Which of 15 crystals that contain vanadium has an elastic constant C33 of 144 GPa, within 20 GPa? We calculate the elastic constant C33 for one candidate at a time, with r2SCAN in the unnamed plane-wave code.

Earlier work gives us the volume per atom for all candidates. The table collects them.

| candidate | structure | volume per atom (Å³) |
|---|---|---|
| HfNb2VN4 | P-6m2 | 10.374 |
| Ta2VN3 | P-6m2 | 10.089 |
| BiVO4 | P4/nbm | 12.603 |
| Li2NbVO6 | R-3 | 9.826 |
| NbVCS | R3m | 12.772 |
| Nb2VCN2 | P-6m2 | 10.325 |
| ZrVWC2 | R3m | 12.230 |
| NbVC | P3m1 | 12.497 |
| ZrVC2 | P-6m2 | 13.005 |
| TaVWC2 | R3m | 11.436 |
| VWC2 | P-3m1 | 9.946 |
| Hf2VCN2 | P3m1 | 10.928 |
| TaNbV2C4 | P4/mmm | 10.200 |
| VO2 | I4/mmm | 23.278 |
| HfVWC2 | R3m | 12.013 |

For crystals that contain vanadium, earlier results link the two properties: when the volume per atom is larger, the elastic constant C33 is mostly lower. We choose candidates with this in mind.

The search begins with Ta2VN3, at an elastic constant C33 of 882 GPa. Too high. VO2 has a larger volume per atom, 23.278 Å³. Its result is 132 GPa. So this crystal is the one we want. The search ends.